The bulk modulus of crystals that contain gallium and the search for a target value

Which of 12 crystals that contain gallium has a bulk modulus of 177.8 GPa, within 6.0 GPa? The bulk modulus is calculated with SevenNet-0+D3(BJ) in SevenNet, one candidate at a time. Each candidate's formation energy, taken from earlier calculations, is listed below.

| candidate | structure | formation energy (eV/atom) |
|---|---|---|
| GaInS2 | P6_3mc | -0.64 |
| GaInTeSe | R3m | -0.36 |
| GaInO3 | R-3 | -1.79 |
| MgGa4CdO8 | F-43m | -1.98 |
| AlGa3In2Sb6 | P3m1 | -0.06 |
| Al2GaInS6 | R3 | -0.89 |
| AlGa3B2P6 | Pm | -0.28 |
| LaYAlGaO6 | R3 | -3.11 |
| ScGa2InO6 | R3 | -2.28 |
| Ga7InS8 | P3m1 | -0.70 |
| AlGaSbAs | P3m1 | -0.22 |
| Al2GaIn4P7 | R3m | -0.29 |

Among crystals that contain gallium, a higher formation energy has mostly gone with a lower bulk modulus in earlier results, and the choice follows this.

First: AlGa3B2P6, giving 94.4 GPa.

Below the target, so a lower formation energy is needed: GaInO3, at -1.79 eV/atom, gives 177.2 GPa.

This matches 177.8 GPa within the tolerance, so this crystal is the one looked for.